# Worked exercise: searching crystals of space group Cmmm for a given degree of spin polarisation near the Fermi level

The task is to find, among 10 crystals of space group Cmmm, one whose degree of spin polarisation near the Fermi level is 63.5 % to within 1.0 %. Each candidate is calculated in turn with r2SCAN in VASP. A relaxation with PBEsol preceded these calculations and provided the crystal structures.

The following table gives the known mean atomic mass of each candidate.

| candidate | mean atomic mass (u) |
|---|---|
| Fe7Ni | 56.20 |
| Fe5Co3Ni2 | 57.34 |
| MnPd7 | 99.98 |
| Fe2PdPt | 103.30 |
| YCoNi4 | 63.77 |
| TaMn | 117.94 |
| VSnS4 | 49.65 |
| Mn2AlB2 | 31.70 |
| CoAg3 | 95.64 |
| Ni3Cu | 59.91 |

We can be guided by a trend seen before in crystals of space group Cmmm: those with a higher mean atomic mass mostly have a lower degree of spin polarisation near the Fermi level.

A calculation for MnPd7 comes first and yields 40.9 %.

Since the value is too low, we look for a lower mean atomic mass. YCoNi4, at 63.77 u, gives 56.0 %.

From a straight line through the last two results we estimate a mean atomic mass of 45.78 u. The nearest candidate left is VSnS4, with 49.65 u, giving 69.6 %.

The linear estimate from the last two results is a mean atomic mass of about 55.98 u. We take Fe7Ni, whose mean atomic mass of 56.20 u is nearest, and obtain 60.5 %.

After four runs, the search ends without finding the crystal. The rule we followed and the values already computed point to a mean atomic mass somewhere between 49.65 u and 56.20 u. None of the remaining candidates lies in that window. Of all the results, that of Fe7Ni came closest, at 60.5 %.